**Selecting from crystals that contain scandium by density of states near the Fermi level**

Our target is a density of states near the Fermi level of 1.89 states/eV per atom, with a tolerance of 0.07 states/eV per atom. The candidates are 10 crystals that contain scandium. We compute their densities of states near the Fermi level one by one with SCAN in GPAW 26.7.0. Before these calculations, all structures had been relaxed with PBE. The following table lists the mean atomic mass of each candidate, which is known beforehand.

| candidate | structure | mean atomic mass (u) |
|---|---|---|
| Ba6NaSc | P-6m2 | 111 |
| Sc2PdPt | Heusler | 98 |
| ScP | rock salt | 38 |
| ScGe | Cmcm | 59 |
| ScSe | rock salt | 62 |
| KBa6Sc | P-6m2 | 114 |
| ScAl2 | cubic Laves | 33 |
| Sc2GaPt | Heusler | 89 |
| ScS | rock salt | 39 |
| ScSb | rock salt | 83 |

Among crystals that contain scandium, a higher mean atomic mass mostly goes with a higher density of states near the Fermi level. This is known from earlier results. It helps us choose the next candidate.

We start with ScAl2. The calculation gives 0.56 states/eV per atom.

This is too low. So we choose a crystal with a higher mean atomic mass: Sc2PdPt, with 98 u. It gives 0.57 states/eV per atom.

We are below the target. We therefore move to a higher mean atomic mass. The candidate KBa6Sc has 114 u and gives 1.84 states/eV per atom.

The value matches the target within the tolerance. This crystal is the one sought, found after three runs.